## Finding the right biaxial strain in the (001) plane for a target in-plane stress of ZnNiCu2 (P4/mmm)

At what biaxial strain in the (001) plane is the in-plane stress of ZnNiCu2 (P4/mmm) equal to 2.603 GPa, within 0.300 GPa? We settle this with PBEsol calculations in VASP. Only the settings -1.6, -0.8, +0.8 and +1.6 % can actually be computed here.

At -0.8 %, the first result is -1.748 GPa. The current value is too low. From physics, more stretching needs more tensile stress, so the search moves on to +1.6 %. The result is 2.785 GPa. That is within the tolerance, so the search ends here after two runs.